### Setting the uniaxial stress of Ba2YTaF12 (C222) by way of the strain along [010] under uniaxial stress

At which strain along [010] under uniaxial stress does the uniaxial stress of Ba2YTaF12 (C222) reach -0.827 GPa, within 0.080 GPa? Calculations with PET-OMat-S in UPET should answer this. The choice is limited to -2, -1, +1 and +2 %. Settings in between can't be run.

We start at +2 % and get 0.824 GPa.

So far the result is too high. We know that more stretching needs more tensile stress. That points to +1 %, which gives 0.375 GPa.

A linear estimate from the last two points puts the target near -1.7 %. We run the closest available setting, -2 %, and get -0.855 GPa.

Close enough to the target of -0.827 GPa. The search ends after three runs.